Our goal here: a volume per atom of 11.202 Å³ for ZnSnO3 (R3c), within 0.030 Å³, by choosing the right biaxial strain in the (0001) plane. All runs are done with PET-OMAD-S in UPET 0.3.1. Runs can only be done at the following settings: -3.6, -2.4, -1.2 and 0 %.

Our starting point is −1.2 %, with a result of 11.153 Å³. The result so far is too low. Since stretching a crystal usually gives it more volume, the next run uses 0 %, which gives 11.285 Å³. The search ends without a match. The results for −1.2 % and 0 %, which sit next to each other, bracket the target of 11.202 Å³, yet both miss it by more than the tolerance. −1.2 % is closer, at 11.153 Å³, and a linear estimate puts the target at about −0.8 %.